Here we look for a crystal with a minimum direct gap of 2.211 eV, within 0.060 eV, among 10 crystals of space group P4/nmm. One candidate at a time is calculated with PBE using GPAW. One detail to keep in mind is that the crystal structures were relaxed with rev-vdW-DF2 before these calculations were made. As a starting point, the known mean atomic mass of every candidate is listed in the table below.

| candidate | mean atomic mass (u) |
|---|---|
| LiHO | 8.0 |
| PbIF | 117.7 |
| MgGeO2 | 32.2 |
| GePbO2 | 78.0 |
| ZnPtO2 | 73.1 |
| MgSnO2 | 43.8 |
| MgSn2O3 | 51.6 |
| GeSnO2 | 55.8 |
| CdPbO2 | 87.9 |
| Pb2SeS | 131.4 |

Here a trend helps: among crystals of space group P4/nmm, a higher mean atomic mass mostly goes with a smaller minimum direct gap, according to earlier results. This guides which candidate to try next.

Starting with GeSnO2, the calculation yields 1.969 eV.

That falls short, so the next candidate is MgSnO2, with a lower mean atomic mass of 43.8 u. Its result is 1.843 eV.

This time the rule of thumb did not hold: MgSnO2 took us further from the target. Clearly the mean atomic mass is not the only factor, so we go on. Because the result is too low, we choose MgGeO2, whose mean atomic mass of 32.2 u is lower. Its result is 2.220 eV.

Here we have found the crystal we wanted, after three runs.